**Finding the biaxial strain in the (010) plane that gives CoMo2S4 (C2/m) a chosen volume per atom**

Runs with MACE-MPA-0 in MACE 0.3.16 are used to find the biaxial strain in the (010) plane that brings the volume per atom of CoMo2S4 (C2/m) to 15.29 Å³, within 0.02 Å³. Calculations are available only at -2.25, -1.5, -0.75 and 0 %.

A first run at -0.75 % yields 15.15 Å³.

So far the result is too low, and stretching a crystal usually gives it more volume. The search therefore continues with 0 %, giving 15.30 Å³.

At 0 %, with 15.30 Å³, the target of 15.29 Å³ is met after two runs.